Looking through crystals that contain silver for the right mean nearest-neighbour distance

We had 12 crystals that contain silver and wanted one with a mean nearest-neighbour distance of 2.60 Å, give or take 0.04 Å. Each candidate took its own PET-OMAD-S calculation in UPET, one after the other. What we knew going in was the mean atomic mass of each candidate, shown below.

| candidate | mean atomic mass (u) |
|---|---|
| NiCu8Ag6Pt (Pm) | 88.1 |
| NaCo2AgO4 (C2/m) | 39.1 |
| Zn7Ag (P-6m2) | 70.7 |
| CsKAgBiBr6 (F-43m) | 96.8 |
| Li2AgP (P6_3/mmc) | 38.2 |
| TlCd2AgSe4 (I-42m) | 106.6 |
| Lu2CuAgS4 (Pm) | 81.2 |
| TaAgO3 (R-3c) | 67.4 |
| CuAgAu4Sn6 (R3) | 139.3 |
| AlAgRuW (F-43m) | 104.9 |
| Ag5IBrCl3 (Imm2) | 85.3 |
| Cs2AgBiI6 (Fm-3m) | 134.4 |

Among crystals that contain silver, earlier results showed a higher mean atomic mass mostly going with a larger mean nearest-neighbour distance, and that guided which candidate we picked.

1. Our first calculation was for NaCo2AgO4 and gave a mean nearest-neighbour distance of 2.03 Å.
2. The value was too low. Next came NiCu8Ag6Pt, a crystal with a higher mean atomic mass (88.1 u), and it gave 2.57 Å.

That matched the target of 2.60 Å, and the search ended after two runs.